Which pressure gives MgGeO3 (I4/mcm) the wanted mean nearest-neighbour distance

Target: a mean nearest-neighbour distance of 1.930 Å, within 0.001 Å, for MgGeO3 (I4/mcm). Setting varied: pressure. Method: SevenNet-l3i5 in SevenNet. The accessible settings are limited to 0, 2.5, 5, 7.5 and 10 GPa.

The first run, at 0 GPa, gives 1.952 Å. The current value is too high, and pressure usually brings the atoms closer together. This points to 5 GPa as the next setting. It gives 1.937 Å.

A straight line through the last two runs reaches the target at about 7.3 GPa. The nearest available setting, 7.5 GPa, gives 1.930 Å. The result lies close enough to 1.930 Å, within the tolerance, and the search is complete.